I went looking among 13 crystals that contain fluorine for one with a volume per atom of 12.2 Å³ (tolerance 0.2 Å³), running MACE with MACE-MPA-0 on one candidate after another.

The table below gives the mean atomic mass of each candidate, known before the search.

\begin{tabular}{lrr}
\hline
candidate & structure & mean atomic mass (u) \\
\hline
LiInNi2F8 & I422 & 32.59 \\
ZnF2 & rutile & 34.46 \\
KLuF4 & R-3m & 48.34 \\
MgAgF3 & cubic perovskite & 37.83 \\
Li2NbF6 & P-31m & 24.53 \\
MgCdNF & P3m1 & 42.43 \\
KBe2BO3F2 & R32 & 17.10 \\
CsRbAg2F6 & I422 & 54.81 \\
Ca3MgF8 & Pm-3m & 24.71 \\
RbF & P6\_3/mmc & 52.23 \\
CsMgF3 & cubic perovskite & 42.84 \\
KCuF3 & cubic perovskite & 31.93 \\
KMnF3 & cubic perovskite & 30.21 \\
\hline
\end{tabular}

Among crystals that contain fluorine, a higher mean atomic mass has mostly gone with a larger volume per atom in earlier results. I let that steer which candidate to try.

I started with LiInNi2F8, whose volume per atom came out at 11.4 Å³. That was too low. I tried ZnF2 next, with a mean atomic mass of 34.46 u, which is higher, and found 12.3 Å³. That makes this the crystal I was after, matching 12.2 Å³ closely enough.